Screening films with (010) faces by electron affinity

Among 11 films with (010) faces, I looked for one with an electron affinity of 4.722 eV, within 0.070 eV. I calculated the electron affinity with r2SCAN+rVV10 in the unnamed plane-wave code, one candidate at a time. Before these calculations, the crystal structures were relaxed with r2SCAN.

Earlier calculations give the band gap for all candidates. I list them below.

```json
[
  {"candidate": "CdPbAsP(010)", "crystal structure": "Cc", "film": "12.9 Å", "band gap (eV)": 0.4},
  {"candidate": "Cu2GeSe3(010)", "crystal structure": "Cc", "film": "17.9 Å", "band gap (eV)": 0.2},
  {"candidate": "SnPb4Te2S3(010)", "crystal structure": "I4mm", "film": "6.2 Å", "band gap (eV)": 0.8},
  {"candidate": "CrIn2TeO8(010)", "crystal structure": "Cmmm", "film": "6.9 Å", "band gap (eV)": 0.4},
  {"candidate": "TaVO5(010)", "crystal structure": "P2_1/m", "film": "7.5 Å", "band gap (eV)": 2.0},
  {"candidate": "Al2Ga2AsP3(010)", "crystal structure": "Cm", "film": "3.9 Å", "band gap (eV)": 2.3},
  {"candidate": "GaIn3P4(010)", "crystal structure": "Cm", "film": "6.1 Å", "band gap (eV)": 0.8},
  {"candidate": "PbSO3(010)", "crystal structure": "P2_1/m", "film": "10.6 Å", "band gap (eV)": 3.5},
  {"candidate": "AlGaO3(010)", "crystal structure": "Cc", "film": "5.6 Å", "band gap (eV)": 3.7},
  {"candidate": "ZnCd2Hg3Te3S3(010)", "crystal structure": "Cm", "film": "6.5 Å", "band gap (eV)": 1.2},
  {"candidate": "Cd2Hg3Te3Se2(010)", "crystal structure": "Cm", "film": "9.2 Å", "band gap (eV)": 1.2}
]
```

In my earlier results for films with (010) faces, those with a larger band gap mostly have a smaller electron affinity. I used this to guide the choice, but only within films with (010) faces.

The first candidate was AlGaO3(010). Its electron affinity came out as 3.643 eV. The result was below the target, so the next run was Al2Ga2AsP3(010), with its smaller band gap of 2.3 eV. It gave 3.670 eV. To bring the value up, I turned to a crystal with a smaller band gap. That was ZnCd2Hg3Te3S3(010), at 1.2 eV, which gave 4.329 eV. That is too low, so I moved to a crystal with a smaller band gap: SnPb4Te2S3(010), at 0.8 eV. It gave 3.089 eV. With SnPb4Te2S3(010) the value moved away from the target, which the rule of thumb did not predict. The band gap is not the whole story, and I continued. Since the result was too low, the next candidate needed a smaller band gap. I chose Cu2GeSe3(010), with 0.2 eV, and got 4.677 eV. The value is close enough to 4.722 eV, so this crystal is the one I wanted, found after five runs.